r2SCAN calculations in the unnamed plane-wave code are used to find the pressure at which SiC (wurtzite) has a minimum direct gap of 4.59 eV, to within 0.03 eV. Only the settings -2, -1, 0, 3, 7, 15, 30, 50, 75 and 100 GPa are open for runs.

Starting at 3 GPa, the result is 4.51 eV. Too low. One run does not show which way to go, so a second run is made at 50 GPa: 4.84 eV. A straight line through the last two runs reaches the target at about 14.4 GPa. Nearest available setting: 15 GPa, giving 4.61 eV. This is within the tolerance, so the search ends.